The aim was to find the biaxial strain in the (001) plane at which the volume per atom of Mg2AlAgSe4 (I-42m) reached 25.48 Å³, within 0.01 Å³. Calculations with HISS in the unnamed plane-wave code were used. Runs were possible only at 0, +0.8, +1.6 and +2.4 %.

At 0 %, the first run gave 25.37 Å³. It is known that stretching a crystal usually gives it more volume. Because the current value was too low, +0.8 % was chosen next. It gave 25.48 Å³. This was within the tolerance, and the search for 25.48 Å³ ended after two runs.